Search among crystals that contain arsenic for a target maximum zone-centre phonon frequency without LO shift

From a set of 9 crystals that contain arsenic, a crystal with a maximum zone-centre phonon frequency without LO shift of 868.15 cm⁻¹, allowing a deviation of 3.00 cm⁻¹, is to be found. Each candidate is calculated individually in tblite at the GFN1-xTB level. For each candidate, the volume per atom obtained in earlier calculations is shown below.

| candidate | structure | volume per atom (Å³) |
|---|---|---|
| BAs | P-6m2 | 17.35 |
| In4SbAsP2 | R3m | 28.64 |
| Al2GaAs2P | I-4m2 | 22.18 |
| Al2Ga2SbAs3 | Cm | 23.87 |
| Al2Ga4As3P3 | Cm | 22.58 |
| Al3In3AsP5 | Pmm2 | 23.72 |
| Ga2In3As4P | R3m | 25.35 |
| AlGaInAs3 | Cm | 23.55 |
| Ga3InAs4 | P-43m | 24.30 |

Earlier results for crystals that contain arsenic show that those with a larger volume per atom mostly have a lower maximum zone-centre phonon frequency without LO shift. This is used to guide the choice of candidates. As the first candidate, Ga3InAs4 is calculated, and its maximum zone-centre phonon frequency without LO shift comes out as 228.94 cm⁻¹. The last result falls short of the target. A candidate with a smaller volume per atom is therefore calculated: BAs (17.35 Å³), which yields 866.74 cm⁻¹. The search ends here, since this crystal reaches the target of 868.15 cm⁻¹ within the tolerance after two runs.